Ionisation energy across films with (110) faces: search for a target value

The goal is an ionisation energy of 5.007 eV, with a tolerance of 0.100 eV. We go through 9 films with (110) faces one at a time and calculate the ionisation energy with PBEsol in GPAW 26.7.0.

For each candidate, earlier calculations supply the band gap, shown in the table that follows.

| candidate | crystal structure | film | band gap (eV) |
|---|---|---|---|
| ZnTe(110) | zinc blende | 17.2 Å | 1.58 |
| Cs2HfCl6(110) | Fm-3m | 10.9 Å | 3.98 |
| PbCl2(110) | fluorite | 12.2 Å | 3.14 |
| SiC(110) | zinc blende | 20.0 Å, H-capped | 1.41 |
| BaTe(110) | rock salt | 9.8 Å | 1.47 |
| Na2HF(110) | P4/mmm | 4.7 Å | 3.89 |
| CaSO4(110) | F-43m | 12.0 Å | 4.90 |
| Sn3Se3S2O(110) | – | 8 Å, O at the surface | 0.61 |
| RbInS2(110) | I-42d | 10.4 Å | 2.05 |

The choice follows a trend in earlier results for films with (110) faces: where the band gap is larger, the ionisation energy is mostly higher as well.

A calculation on Cs2HfCl6(110) opens the search and returns 7.142 eV. The result lies above the target. We move to a smaller band gap and take SiC(110) (1.41 eV), which yields 5.049 eV. This crystal is the one the search looks for, so the search ends here.